Target: a density of 3.496 g/cm³ (tolerance 0.010 g/cm³) for Al2SbP (R3m), adjusted through the biaxial strain in the (0001) plane. Method: PBEsol, GPAW 26.7.0. Within this data set, the setting takes the values -2, -1, 0, +1 and +2 % only.

The search starts at -1 %, with a result of 3.546 g/cm³. Because stretching a crystal usually lowers its density and the present value is too high, setting +1 % was taken next. It gave 3.444 g/cm³. The last two results, connected by a straight line, meet the target at about 0.0 %. At 0 %, the closest available setting, the result is 3.495 g/cm³. 0 % yields 3.495 g/cm³ and thus satisfies the target of 3.496 g/cm³. The search comprised three runs.